## Share of Se replaced by S required for a target formation energy in GeSe2 (I-42d)

The question addressed is at which share of Se replaced by S the formation energy of GeSe2 (I-42d) comes to −0.318 eV/atom, within 0.006 eV/atom. It is answered with PBEsol calculations in GPAW 26.7.0. The available settings are limited to 0, 25, 50, 75 and 100 %.

The first run, at 0 %, gives −0.229 eV/atom. 50 % was chosen next and gave −0.285 eV/atom. It was selected because the first run, made at an extreme setting, gave a value that was too high, which leaves only the settings on one side. A straight-line estimate through the last two points gives about 79 %. The nearest available setting is 75 %, and it yields −0.315 eV/atom. This is within the tolerance, and the search ends after three runs.

The runs described above are collected in the following table in chronological order.

| share replaced (%) | formation energy (eV/atom) |
|---|---|
| 0 | −0.229 |
| 50 | −0.285 |
| 75 | −0.315 |